Among 11 crystals that contain niobium, the task is to find one with a maximum zone-centre phonon frequency without LO shift of 244 cm⁻¹, within 20 cm⁻¹. The maximum zone-centre phonon frequency without LO shift is calculated with PET-OMAD-S in UPET 0.3.1, one candidate at a time. For each candidate, the mean nearest-neighbour distance has been calculated before. These values are collected in the table below.

| candidate | structure | mean nearest-neighbour distance (Å) |
|---|---|---|
| HfTaNb2N4 | P2/m | 2.19 |
| Zr2Nb4C3 | C2/m | 2.19 |
| Ti2NbW3C6 | C2/m | 2.15 |
| NbSb2 | C2/m | 2.84 |
| Ta2Nb2VN5 | C2/m | 2.13 |
| TiNbMoSi6 | P2 | 2.53 |
| Nb3B2C | Amm2 | 1.96 |
| Ta2Nb3P5 | Amm2 | 2.52 |
| TiTa2NbSi4 | Pmm2 | 2.61 |
| LiNbO2 | P6_3/mmc | 2.11 |
| NbPd2 | Immm | 2.77 |

Among crystals that contain niobium, a larger mean nearest-neighbour distance has mostly gone together with a lower maximum zone-centre phonon frequency without LO shift in earlier results, and the search uses this to choose the next candidate.

A first calculation for Zr2Nb4C3 gives a maximum zone-centre phonon frequency without LO shift of 634 cm⁻¹.

That is too high. A candidate with a larger mean nearest-neighbour distance is needed, so TiTa2NbSi4 (2.61 Å) comes next and gives 418 cm⁻¹.

This is too high, so the next candidate has a larger mean nearest-neighbour distance: NbSb2, whose mean nearest-neighbour distance is 2.84 Å. It gives 238 cm⁻¹.

This is the crystal the search was looking for.